The task is to find a crystal with a density of states near the Fermi level of 0.62 states/eV per atom, within 0.01 states/eV per atom, among 8 crystals that contain niobium. Calculations run one by one with LDA in SIESTA 5.4.2. The mean nearest-neighbour distance of each candidate is known from earlier calculations. The table below lists them.

```
candidate,structure,mean nearest-neighbour distance (Å)
NbMo,Cmmm,2.7429
ZrNbC,P2/m,2.1831
TaNbSe5,I4mm,2.4138
TaNbSi,Fmmm,2.5773
Nb3CN2,Amm2,2.0790
NbN,wurtzite,1.9698
Ta2Nb3C2N3,Amm2,2.2076
Ta2Nb3As5,R-3m,2.5956
```

The search relies on earlier results for crystals that contain niobium. In these, the density of states near the Fermi level is mostly higher where the mean nearest-neighbour distance is larger.

1. Nb3CN2 is calculated first. It gives 0.26 states/eV per atom.
2. That is too low. Next comes a crystal with a larger mean nearest-neighbour distance: Ta2Nb3As5, at 2.5956 Å. It gives 0.79 states/eV per atom.
3. Linear estimate from the last two results: mean nearest-neighbour distance of about 2.4299 Å. Nearest remaining candidate: TaNbSe5, 2.4138 Å. Result: 0.51 states/eV per atom.
4. By a straight line through the last two points, the target lies at a mean nearest-neighbour distance of about 2.4852 Å. The next pick is TaNbSi (2.5773 Å), which gives 0.63 states/eV per atom.

This is the crystal that was looked for. The search ends here.